### Tuning the volume per atom of CSO (R3m) by pressure

For CSO (R3m), we need the pressure at which its volume per atom comes to 16.3 Å³ within 0.2 Å³. We find it with optPBE-vdW runs in VASP. Any run has to use one of 0, 2, 4, 6 and 8 GPa.

A first run at 0 GPa returns 21.6 Å³. So far the result is too high. Given that pressure lowers the volume per atom, 2 GPa is the natural next step, and it gives 18.2 Å³. A straight line through the last two runs reaches the target at about 3.1 GPa. The nearest available setting is 4 GPa, which gives 16.7 Å³. Going further in the same direction, 6 GPa returns 15.6 Å³. Closest to 16.3 Å³ is 4 GPa, with 16.7 Å³, but it still lies outside the tolerance, as does its neighbour in the pair 4 GPa and 6 GPa. The target lies between their results. Drawing a straight line between them, it would be met at about 4.7 GPa.